**Finding the shear strain between [11-20] and [1-100] that gives K2Mg3Ga3 (R3m) a chosen mean nearest-neighbour distance**

Target: a mean nearest-neighbour distance of 3.0449 Å for K2Mg3Ga3 (R3m), within 0.0020 Å. The setting to vary is the shear strain between [11-20] and [1-100]. All runs use PBEsol in the unnamed code. Settings are fixed in advance. They are 0, +1.12, +2.25 and +3.38 %, and runs are possible at these only.

A first calculation at 0 % gives 3.0650 Å. The first run used the setting at one end of the range. Its value was too high. Only settings on one side remain. The next run uses +1.12 %. It gives 3.0555 Å. A linear estimate from the last two runs points to about +2.4 %. The closest setting that can be used is +2.25 %. The result there is 3.0452 Å. This is within the tolerance. The search ends.